Which of these 9 crystals that contain indium has a minimum direct gap of 0.424 eV, to within 0.010 eV? We find out by calculating candidates one after another with LDA in GPAW. We did not relax the structures in this step. That had already been done with r2SCAN+D3(BJ).

We already have the mean atomic mass for all candidates, as shown in the table.

```
candidate   structure  mean atomic mass (u)
MgIn2S4        P6_3mc                  54.6
In2SeS         P6_3mc                  85.2
GaIn3Se4           Pm                  91.3
In3Se2S            Cm                  89.1
In6TeSe2S3         Cm                  89.2
Ga3InSe3S        P3m1                  74.1
GaIn3Se3S          Pm                  85.4
In8TeSe6S          Cm                  97.0
Ga3InSe4           Cm                  80.0
```

For crystals that contain indium, earlier results point to a trend: as the mean atomic mass goes up, the minimum direct gap mostly goes down. So a higher mean atomic mass suggests a smaller minimum direct gap, and we pick accordingly. First up is Ga3InSe4, with a minimum direct gap of 0.494 eV. Above target, so on to GaIn3Se3S, where the mean atomic mass is higher (85.4 u). It gives 0.348 eV. Linear estimate from the last two results: a mean atomic mass of about 82.6 u. Among the candidates left, In2SeS is closest (85.2 u) and gives 0.421 eV. The search is done, since this crystal is the match. Total: three runs.